This report covers a search among 9 crystals of space group P-6m2 for a Drude plasma energy of 2.235 eV within 0.100 eV. Each candidate is calculated separately with PBEsol in Quantum ESPRESSO. For each candidate, the volume per atom from earlier calculations is as follows.

| candidate | volume per atom (Å³) |
|---|---|
| V2CN | 10.02 |
| TiMoN2 | 9.65 |
| Nb2VCN2 | 10.11 |
| TiAl | 16.38 |
| PtIr3 | 14.35 |
| PtRu3 | 13.74 |
| NiPtRu2 | 13.14 |
| Ti2CN | 11.31 |
| TaWN2 | 10.34 |

In earlier results for crystals of space group P-6m2, volumes per atom and Drude plasma energies mostly moved in the same direction: a larger volume per atom, a higher Drude plasma energy. This trend guides the selection here.

Starting with NiPtRu2, the calculated Drude plasma energy is 5.879 eV.

The value exceeds the target. Next is TiMoN2, which has a smaller volume per atom (9.65 Å³). Result: 2.192 eV.

The value agrees with 2.235 eV within tolerance, which identifies this crystal as the one being searched for.